# Search over pressure for a wanted change in volume per atom of TaGaCu4O8 (I-4m2)

Sought: the pressure at which TaGaCu4O8 (I-4m2) has a change in volume per atom of −8.638 %, within 0.300 %. Calculations with PET-OMat-S in UPET. Of all settings, only 2, 4, 6 and 8 GPa can be used for runs.

First run at 8 GPa gives −10.158 %. Since the first run, at an extreme setting, fell short, the remaining candidates all lie on one side. 4 GPa gives −6.739 %. The last two runs, joined by a straight line, put the target near 6.2 GPa. At 6 GPa, the closest setting available: −8.661 %. That matches −8.638 % within tolerance, and the search stops here, after three runs.